The minimum direct gap of Al2SbP (R3m) is to be brought to 1.066 eV, within 0.005 eV, by choosing the pressure. HSEsol calculations in VASP are used. Structure relaxation was done earlier, with PBE. Runs can be made at 0, 0.5, 1 and 2 GPa only.

A first calculation at 0 GPa yields 1.027 eV. A result that is too low at an extreme setting leaves settings on one side only. The search therefore continued with 1 GPa. This run gave 1.076 eV. The target lies between the results at 0 GPa and 1 GPa. The next run is at 0.5 GPa, between the two. It gives 1.052 eV. The search found no setting within the tolerance. The target of 1.066 eV falls between the results for 0.5 GPa and 1 GPa. No setting lies between these two. The best result is that for 1 GPa, 1.076 eV. A linear estimate puts the target at about 0.79 GPa.